Among 9 crystals that contain oxygen, the one with a density of 7.3 g/cm³ is to be found, to within 0.2 g/cm³. The candidates are calculated one at a time in VASP 6.6.1 with HSE06.

Each candidate has a known mean atomic mass, and these values are listed in the following table.

```
candidate         structure  mean atomic mass (u)
Ti3SnO8                Immm                  32.5
TaAgO3     cubic perovskite                  67.4
CaGaAsO              P6_3mc                  50.2
CaGe2O5                C2/c                  33.2
GaInAg2O4              P2/m                  58.0
HgO                wurtzite                 108.3
Mg4ZnSnO6             P-3m1                  31.4
Ba2BiAsO6             Fm-3m                  65.5
BaSnO3     cubic perovskite                  60.8
```

Earlier results for crystals that contain oxygen show that those with a higher mean atomic mass mostly have a higher density. This is used to guide the choice of the next candidate.

First, HgO is calculated, and a value of 10.2 g/cm³ is found.

This result is too high, so a crystal with a lower mean atomic mass is chosen next: TaAgO3, whose mean atomic mass is 67.4 u. It gives 9.0 g/cm³.

The result lies above the target. For this reason CaGaAsO is taken next, as its mean atomic mass is lower (50.2 u). A value of 4.4 g/cm³ is obtained.

A straight line through the last two results puts the target at a mean atomic mass of about 61.0 u. Of the remaining candidates, BaSnO3 comes nearest, with 60.8 u, and gives 7.2 g/cm³.

The crystal that was sought has thus been found.